It is to be determined at which strain along [010] under uniaxial stress the density of states near the Fermi level of MnFe2Pt (Pmm2) is 0.840 states/eV per atom, with a tolerance of 0.008 states/eV per atom. PBE calculations in VASP are used for this. The choice of setting is confined to -3, -1.5, 0, +1.5 and +3 %, as runs cannot be performed anywhere else.

A first run was made at 0 %, giving 0.805 states/eV per atom. This value is too low, and from a single run the direction of the correction cannot be told, so a second run was made at -1.5 %. It gave 0.844 states/eV per atom. As the target is reached within the tolerance, the search is stopped. Two runs were made in all.